Among 10 crystals that contain sulfur, one with a density of 5.186 g/cm³, within 0.080 g/cm³, is wanted. The calculations are done with PBEsol in VASP, candidate by candidate.

The table below lists the mean atomic mass of each candidate, which is already known.

| candidate | mean atomic mass (u) |
|---|---|
| Hg4TeSeS2 (Pmmm) | 134 |
| Cd4HgS5 (P3m1) | 81 |
| KPtS6I (P-31c) | 61 |
| KCSN (Pbcm) | 24 |
| ZrHf2TiS8 (I-42m) | 63 |
| In6S7 (P2_1/m) | 70 |
| ZnCr2S4 (spinel) | 43 |
| MgZn4Hg3S8 (R3m) | 72 |
| Ge4SnS5 (R3m) | 57 |
| CaGeS2 (R-3m) | 44 |

In earlier results for crystals that contain sulfur, the mean atomic mass and the density mostly rise together, so a higher mean atomic mass points to a higher density. This guides the choice. The search starts with KPtS6I, which gives 3.799 g/cm³. That is too low. Moving to a higher mean atomic mass, we take Cd4HgS5, whose mean atomic mass is 81 u. Its result is 5.393 g/cm³. From a linear estimate, a mean atomic mass of about 78 u should hit the target. Of the remaining crystals, MgZn4Hg3S8 is closest at 72 u, and its result is 5.439 g/cm³. The result for MgZn4Hg3S8 moved away from the target, against the rule of thumb. So the mean atomic mass is not all that counts. The search goes on. Since the result is above the target, we look for a lower mean atomic mass. In6S7, at 70 u, gives 5.165 g/cm³. That is close enough to 5.186 g/cm³, and the search among the crystals is complete.